Calculations with rigid-ion Morse in LAMMPS are made one candidate at a time to find which of 13 crystals of two elements has a mean nearest-neighbour distance of 1.9810 Å, within 0.0200 Å.

Each candidate is listed below with its mean atomic mass, which is already known.

| candidate | mean atomic mass (u) |
|---|---|
| GeO2 (Pa-3) | 34.88 |
| Gd2O3 (P-3m1) | 72.50 |
| MnO (rock salt) | 35.47 |
| GeO2 (P6_222) | 34.88 |
| SiO2 (Pccn) | 20.03 |
| Sc2O3 (Ia-3) | 27.58 |
| TiO2 (I4_1/amd) | 26.62 |
| SiO2 (P4_2/mnm) | 20.03 |
| TiO2 (P3_221) | 26.62 |
| TiO2 (P4_12_12) | 26.62 |
| Al2O3 (R-3c) | 20.39 |
| Al2O3 (C2/m) | 20.39 |
| NiO (zinc blende) | 37.35 |

Among crystals of two elements, those with a higher mean atomic mass have mostly had a larger mean nearest-neighbour distance in earlier results, and the search uses this as a guide.

The search starts with TiO2 (P3_221), which gives 1.7803 Å.

With the result too low, the search turns to a higher mean atomic mass. NiO, with 37.35 u, gives 1.9761 Å.

The search ends here, since this crystal meets the target within the tolerance.